Which biaxial strain in the (001) plane gives Al4AsP3 (Cm) a minimum direct gap of 1.445 eV, within 0.010 eV? We address this with PBE calculations in VASP. Calculations are available only at 0, +1.2, +2.4 and +3.6 %.

At 0 %, the first calculation yields 1.722 eV. The first run used a setting at one end of the range and gave a value that is too high. Only settings on one side remain. The next run therefore uses +2.4 %, which gives 1.568 eV.

A straight line through the last two runs reaches the target near +4.3 %. The nearest available setting is +3.6 %. It gives 1.444 eV. This is within the tolerance, so no further run is needed.

The following table records each run in the sequence in which it was carried out.

```
strain (%),minimum direct gap (eV)
0,1.722
2.4,1.568
3.6,1.444
```